Which of 15 crystals of space group P3m1 has a band gap of 1.233 eV, within 0.060 eV? Candidates are calculated one after another with LDA in SIESTA 5.4.2. Prior to these calculations, the structures had been relaxed with PBE. The following table gives the mean atomic mass of each candidate, known in advance.

| candidate | mean atomic mass (u) |
|---|---|
| Al2GaN3 | 27.62 |
| TaNbN2 | 75.47 |
| Al2Ga3In3P8 | 53.46 |
| AlGaInP3 | 50.74 |
| HfSi2C3 | 45.12 |
| SiGe | 50.36 |
| Si5Ge3 | 44.79 |
| Zn2CdS3 | 56.56 |
| Si4GeC5 | 24.50 |
| Zn3CdO4 | 46.57 |
| HgSiN2 | 64.17 |
| Al2InSb2As | 81.20 |
| Al2Ga3In3Sb8 | 98.85 |
| MgZn3O4 | 35.56 |
| Zn5CdO6 | 44.61 |

For crystals of space group P3m1, earlier calculations indicate that the band gap is mostly smaller where the mean atomic mass is higher. Candidates are selected with this in mind.

1. HfSi2C3 is calculated first, giving 0.878 eV.
2. Since the value is too low, MgZn3O4 is calculated next for its lower mean atomic mass of 35.56 u. The result is 1.249 eV.

With two runs made in total, this crystal is identified as the one sought.